# The transverse strain of WMo2S6 (Cm) as a function of the strain along [010] under uniaxial stress

Using MACE-MPA-0+D3(BJ) in MACE 0.3.16, we seek the strain along [010] under uniaxial stress for which the transverse strain of WMo2S6 (Cm) comes to -0.279 %, allowing a tolerance of 0.030 %. Runs were possible at -1.5, -0.75, +0.75 and +1.5 % and at no other settings, which limits the question to these points.

At +0.75 %, the initial run gives -0.137 %. The value so far was too high. Because a crystal that is stretched in one direction usually shrinks across it, the next run used +1.5 %, which gave -0.271 %. This lies within the tolerance, so the search ends here.